Problem: at which pressure does the mean nearest-neighbour distance of SrHfAl2O6 (R32) reach 1.972 Å, within 0.001 Å? Calculations with PBE in SIESTA 5.4.2 answer this. At settings other than 0, 1.5, 3 and 4.5 GPa, no runs are possible.

The first run, at 0 GPa, gives 1.977 Å. Here the value is too high. It is known that pressure usually brings the atoms closer together, so 3 GPa is chosen next. The run gives 1.967 Å. Drawing a straight line through the last two results puts the target at about 1.5 GPa, so 1.5 GPa is run next and gives 1.972 Å. This is within the tolerance, so the search ends here.

Each run mentioned above appears in the following table, in the order it was made.

```
pressure (GPa)  mean nearest-neighbour distance (Å)
0                                             1.977
3                                             1.967
1.5                                           1.972
```